This search goes through 14 crystals that contain zinc to find one with a band gap of 4.394 eV, within 0.200 eV. Candidates are calculated one by one with r2SCAN, using GPAW 26.7.0. The structures used here are not relaxed with the same method. They were relaxed earlier with PBEsol.

For every candidate, the mean atomic mass is already known. It is listed in the table below.

```
candidate,structure,mean atomic mass (u)
La2Zn3Ni4Ge3,P6/mmm,77
LiZnAs,half-Heusler,49
MnZnCdTe3,Imm2,103
Zn4TeSe2S,Pm,72
ZnCO3,R-3c,25
ZnHgSe2,P6_3mc,106
Zn2TeSe,Pmc2_1,84
Zn2TeS,R3m,73
Mg2ZnO3,P-3m1,27
ScZnAu6,Cmmm,162
Sc3ZnC,Pm-3m,42
ZnAlRe2Mo2,Cm,109
Zn6As2PBr3,P1,68
ZnPbO2,P4/nmm,76
```

To decide which candidate to try, we use what is known about crystals that contain zinc. Earlier results show that those with a higher mean atomic mass mostly have a smaller band gap.

Candidate 1 is Zn2TeS, with a calculated band gap of 0.804 eV.

Too low. Following the rule of thumb, we pick ZnCO3, with a lower mean atomic mass of 25 u. The result is 4.357 eV.

This crystal meets the target of 4.394 eV within the tolerance. The search ends here, after two runs.